Calculations with PBEsol in the unnamed plane-wave code locate the strain along [001] under uniaxial stress that brings the volume per atom of TaWSi4 (Cmmm) to 13.852 Å³, within 0.010 Å³. The computed data cover only the settings -2.25, -1.5, -0.75 and 0 %.

Initially, at -1.5 %, the value is 13.698 Å³. The value so far is too low. Since stretching a crystal usually gives it more volume, the next run uses -0.75 %, which gives 13.773 Å³. A linear estimate places the target at about +0.04 %. The run at the nearest setting, 0 %, yields 13.851 Å³. This is within the tolerance of the target, and the search ends.